## K2AgF4 (I4/mmm): adjusting biaxial strain in the (110) plane to reach a given in-plane stress

At what biaxial strain in the (110) plane does the in-plane stress of K2AgF4 (I4/mmm) reach −0.9 GPa, within 0.1 GPa? We answer this with PET-MAD-S 1.6 calculations in UPET. Calculations can only be run at the following settings: -1.5, -0.75, +0.75 and +1.5 %.

The run at +0.75 % comes out at 0.4 GPa.

Because more stretching needs more tensile stress, a result that is too high calls for a move towards −0.75 %. That run gives −0.4 GPa.

Linearly, the target should lie near −1.69 %. The closest setting available is −1.5 %, and it gives −0.9 GPa.

Close enough to −0.9 GPa, so the search is complete.